Selection of a crystal with a required mean nearest-neighbour distance from crystals that contain hafnium

The aim is to identify, among 14 crystals that contain hafnium, one whose mean nearest-neighbour distance equals 2.1894 Å within 0.0200 Å. Each candidate is calculated separately in VASP using r2SCAN.

For all candidates, the mean atomic mass is available in advance, as shown below.

| candidate | structure | mean atomic mass (u) |
|---|---|---|
| CaHfN2 | I4_1/amd | 61.65 |
| Hf2SO | P-6m2 | 101.26 |
| Hf2Sn2Te3Se4S | P1 | 110.43 |
| Hf2TaC3 | P-3m1 | 95.66 |
| HfWO4 | P2_13 | 71.05 |
| Zr3HfSi2Ge2 | Pm | 81.70 |
| HfV4CN4 | R3m | 45.03 |
| HfSi3Ge2C2 | Pm | 54.00 |
| HfTi2WO8 | Imm2 | 48.84 |
| HfRuWC | P-6m2 | 118.85 |
| HfPbO3 | Amm2 | 86.74 |
| Zr3Hf2O10 | C2/m | 52.71 |
| Hf4N3 | I4/mmm | 108.00 |
| HfMoSiC | R3m | 78.63 |

Earlier results for crystals that contain hafnium show that those with a higher mean atomic mass mostly have a larger mean nearest-neighbour distance. This trend guides the choice of the next candidate. The search begins with Zr3HfSi2Ge2, for which the calculated mean nearest-neighbour distance is 2.6383 Å. With the value too high, HfV4CN4 is chosen next for its lower mean atomic mass of 45.03 u. The calculation returns 2.0845 Å. A linear estimate from the two most recent results places the target near a mean atomic mass of 51.98 u. The closest remaining candidate is Zr3Hf2O10 (52.71 u), which yields 2.1858 Å. This lies within the tolerance around the target of 2.1894 Å, so this crystal is the one sought. The search required three runs.